**Minimum direct gap among crystals that contain lead**

Problem: which of 11 crystals that contain lead has a minimum direct gap of 0.661 eV, to within 0.100 eV? We calculate the minimum direct gap with GLLB-SC in GPAW, one candidate at a time. The crystal structures had been relaxed with r2SCAN before these calculations.

The table lists the mean atomic mass of the candidates, which is known in advance.

```
candidate           mean atomic mass (u)
CdPbSe2 (I4/mcm)                   119.4
Zn5PbTe6 (P3m1)                    108.3
PbSe (rock salt)                   143.1
Zn3PbTe2Se2 (Pm)                   102.1
MgWPb2O6 (Fm-3m)                    71.9
CdPbSe2 (P-4m2)                    119.4
SnPbO3 (R-3)                        74.8
MgPbS2 (Pmmn)                       73.9
Mg3Zn2Pb3S8 (C2/m)                  67.6
TlPbI2Br (Pmmm)                    149.1
PbTiO3 (Amm2)                       60.6
```

Previous results for crystals that contain lead indicate that the minimum direct gap is mostly smaller when the mean atomic mass is higher. That helps us choose among the candidates. Our first candidate, Mg3Zn2Pb3S8, gives 2.263 eV. That is too high, so the next candidate has a higher mean atomic mass: Zn3PbTe2Se2, with 102.1 u. It gives 1.591 eV. The value exceeds the target. Next is CdPbSe2 (I4/mcm), with a higher mean atomic mass, namely 119.4 u. The calculation gives 0.614 eV. The search ends here, since this is the crystal we wanted.